**Sr3SbN (Pm-3m): density as controlled by pressure**

The question addressed here is what pressure gives Sr3SbN (Pm-3m) a density of 5.138 g/cm³, to within 0.010 g/cm³. Each step is a calculation with PBEsol, carried out in VASP 6.6.1. The available settings are limited to 0, 1, 2 and 3 GPa.

Starting at 0 GPa, the value obtained is 4.868 g/cm³.

The current value is too low, and pressure raises the density. The search therefore continued with 2 GPa, which produced 5.050 g/cm³.

On a straight-line estimate the target falls at about 3.0 GPa, so the next run is at the nearest setting, 3 GPa. It gives 5.135 g/cm³.

The result falls within the tolerance, which completes the search.